Using vdW-DF-C09 in SIESTA, we calculate the maximum gap near the Fermi level of 8 point defects in crystals that contain oxygen one by one until a value of 3.0 eV, within 0.1 eV, is found. The distance to the site's neighbours of each candidate is known from earlier calculations and is listed below.

```
candidate  crystal structure                      defect  mean distance to neighbours (Å)
TiGeN2O                   Cm                     8.33% C                           2.0556
Pb3O4               P4_2/mbc  Ga-doped, cell of 28 atoms                           2.0520
KLaTi2O6              P4/mmm                     16.7% N                           1.9402
WO3                   P6/mmm                    11.1% Si                           1.8237
MgZnO2                P4/mmm                      10% In                           2.2028
SnO2                    Pa-3  Ta-doped, cell of 24 atoms                           2.0153
LaYTa2O8                  P2                    6.25% Cl                           2.3785
GeO2                  rutile                    6.25% Pb                           2.1196
```

The choice of candidates follows a trend from earlier results for point defects in crystals that contain oxygen: a larger distance to the site's neighbours mostly comes with a larger maximum gap near the Fermi level.

For Ta-doped SnO2, the first candidate, the maximum gap near the Fermi level comes out as 0.7 eV. The value is too low. We therefore turn to LaYTa2O8 with 6.25% Cl, whose distance to the site's neighbours is larger at 2.3785 Å, and obtain 3.0 eV. This crystal meets the target, and no further candidates are examined.